**Which of the crystals of space group Cm has the wanted minimum direct gap**

Which of 9 crystals of space group Cm has a minimum direct gap of 0.4 eV, within 0.1 eV? The minimum direct gap is calculated for one candidate at a time, with r2SCAN+rVV10 in VASP 6.6.1. Relaxation of the structures was done earlier, with PBEsol.

All candidates have a known mean atomic mass. The table gives these values.

```
candidate   mean atomic mass (u)
Hg4TeSe2S                    140
Al3GaIn2P6                    47
Ge3TeSeS                      76
HfIn2SiO7                     50
MgCd3Te4                     109
Al3InO6                       29
GaInB2N4                      33
Ga3InO6                       42
Sc2AlInN4                     36
```

We choose candidates using a trend in earlier results for crystals of space group Cm. In these, the minimum direct gap is mostly smaller when the mean atomic mass is higher.

First, HfIn2SiO7 is calculated. The result is 3.3 eV. This is too high, so the next candidate has a higher mean atomic mass: MgCd3Te4, with 109 u. It gives 1.6 eV. The result is above the target. The next choice is Hg4TeSe2S, with a higher mean atomic mass of 140 u. It gives 0.4 eV. This matches the target of 0.4 eV. The search stops with this crystal.